The question addressed here is the strain along [001] under uniaxial stress needed for the density of BaRh2As2 (I4/mmm) to reach 7.825 g/cm³ within 0.005 g/cm³. It is answered by WC calculations run in SIESTA 5.4.2. Calculations are available only at -1, 0, +1 and +2 %.

A first calculation at 0 % yields 7.812 g/cm³.

So far the value is too low. It is known that stretching a crystal usually lowers its density. The next run accordingly used -1 % and obtained 7.836 g/cm³.

The neighbouring settings -1 % and 0 % give results on either side of 7.825 g/cm³, both outside the tolerance. No setting in the search satisfies it. The best available is -1 %, with 7.836 g/cm³, while a linear estimate puts the target at about -0.5 %.